Which of 12 crystals that contain boron has a mean nearest-neighbour distance of 2.308 Å, within 0.030 Å? We calculated the mean nearest-neighbour distance one candidate at a time with LDA in CP2K. We already had the mean atomic mass of each candidate, listed here.

| candidate | mean atomic mass (u) |
|---|---|
| InB7N8 (Imm2) | 18.9 |
| B2SbN (P-6m2) | 39.3 |
| InB3N4 (Imm2) | 25.4 |
| Y6GaPbB2 (P4/mmm) | 83.2 |
| B3AsN2 (Imm2) | 22.6 |
| Al3BP4 (Cc) | 27.0 |
| Ga4B2P3N3 (P3m1) | 36.3 |
| GaB7PN7 (Imm2) | 17.2 |
| Al2GaBN4 (Pmm2) | 23.8 |
| AlB2Sb3 (Cmcm) | 69.0 |
| AlB3N4 (P-6m2) | 14.4 |
| BSbAs2 (P-3m1) | 70.6 |

Among crystals that contain boron, a higher mean atomic mass has mostly gone with a larger mean nearest-neighbour distance in earlier results, and this guides which candidate to try. The search began with GaB7PN7, with a result of 1.513 Å. The value is below the target, and the next candidate therefore has a higher mean atomic mass. For AlB2Sb3, with 69.0 u, the result is 2.306 Å. The result falls within the tolerance, so this is the crystal the search was looking for.